This search looks for the biaxial strain in the (0001) plane that brings the mean nearest-neighbour distance of Cd3HgSe2S2 (P3m1) to 2.600 Å, to within 0.001 Å, using r2SCAN calculations in VASP 6.6.1. The workflow accepts -1, 0, +1 and +2 % as settings and no others.

Starting at 0 %, the run returns 2.592 Å. It is known that stretching a crystal usually moves its atoms apart. As the value so far is too low, +1 % is the appropriate next setting. It yields 2.600 Å. With this result inside the tolerance, the workflow finishes after two runs.